**Matching a target density within crystals that contain platinum**

A crystal is sought among 11 crystals that contain platinum whose density lies within 0.200 g/cm³ of 7.934 g/cm³. The candidates are calculated in turn with PBEsol, run in GPAW. The mean atomic mass of each candidate is known beforehand. The values are:

| candidate | structure | mean atomic mass (u) |
|---|---|---|
| Ti3Ga2Pt3B | Amm2 | 97.68 |
| SrCaCdPt2 | Imm2 | 126.05 |
| LaPt2Si | R-3m | 139.29 |
| CoNi2PtSi4 | Pm | 60.47 |
| Fe2Ni2PdPt3 | Pmmm | 115.09 |
| Pt3TeO6 | R3 | 80.88 |
| LiPt3B | P6/mmm | 120.60 |
| YZrPt2 | Amm2 | 142.57 |
| LiTiFePt | F-43m | 76.43 |
| Co3PtSiGe3 | Pm | 77.23 |
| GaPt | Amm2 | 132.40 |

Among crystals that contain platinum, earlier results show a common trend: the higher the mean atomic mass, the higher the density, in most cases. This trend directs the search.

The search begins with Ti3Ga2Pt3B, and the result is 11.456 g/cm³. This is too high, so a crystal with a lower mean atomic mass is taken next: CoNi2PtSi4, with 60.47 u. It gives 7.987 g/cm³. The search ends here after two runs: this crystal meets the target.